# Selection among crystals of space group Pm-3n by density

This entry searches 10 crystals of space group Pm-3n for a density of 1.667 g/cm³. A deviation of 0.300 g/cm³ is accepted. Each candidate is calculated in turn with RPBE in VASP.

The mean atomic mass of each candidate is already known. The table lists it.

| candidate | mean atomic mass (u) |
|---|---|
| As | 74.92 |
| Bi | 208.98 |
| Lu | 174.97 |
| Mn | 54.94 |
| Mg | 24.30 |
| Sn | 118.71 |
| Al | 26.98 |
| Ti | 47.87 |
| Ni | 58.69 |
| P | 30.97 |

Among crystals of space group Pm-3n, a higher mean atomic mass mostly goes with a higher density. This rule comes from earlier results. It is used to pick the next candidate.

The search starts with Ni. The result is 8.519 g/cm³.

The target is lower. Hence Mg is tried, whose mean atomic mass is lower at 24.30 u. Its value is 1.673 g/cm³.

With this result the search is complete after two runs. This crystal is the answer.